We looked for the biaxial strain in the (110) plane at which the density of InBN2 (P-4m2) comes to 6.496 g/cm³, give or take 0.006 g/cm³. All runs were done with PBEsol in VASP. Runs exist for -1, -0.5, 0, +0.5 and +1 % and for no other settings.

We start at -0.5 %, which gives 6.467 g/cm³. The value so far is too low. Since stretching a crystal usually lowers its density, the next setting to try is -1 %, which gives 6.499 g/cm³. This lands within the tolerance around the target of 6.496 g/cm³, so no further runs are needed.